Here the task is to find, among 8 crystals that contain titanium, a crystal with a formation energy of -3.2722 eV/atom, within 0.1000 eV/atom. The formation energy is calculated in MACE with MACE-MPA-0, candidate by candidate.

From earlier calculations, the volumes per atom of the candidates are as follows.

```
candidate,structure,volume per atom (Å³)
HfTiSiGe,P2_1/m,16.6
Zr2HfTiSe8,P-42m,23.7
ZrHfTiO6,P3m1,10.6
TiTa3,R-3m,17.8
TiSnO4,P2_1/c,10.7
MgTi2O5,Pmmn,12.6
Ba4ZrHfTi2O12,I4/mmm,14.2
HfTi3,P4/mmm,18.6
```

The choice of candidates rests on earlier results for crystals that contain titanium: in these, a larger volume per atom usually comes with a higher formation energy.

First, HfTiSiGe is calculated. Its formation energy comes out as -0.7055 eV/atom. Since the value is too high, ZrHfTiO6 is chosen next for its smaller volume per atom of 10.6 Å³. It yields -3.3377 eV/atom. The value matches -3.2722 eV/atom within the tolerance, so this is the crystal sought.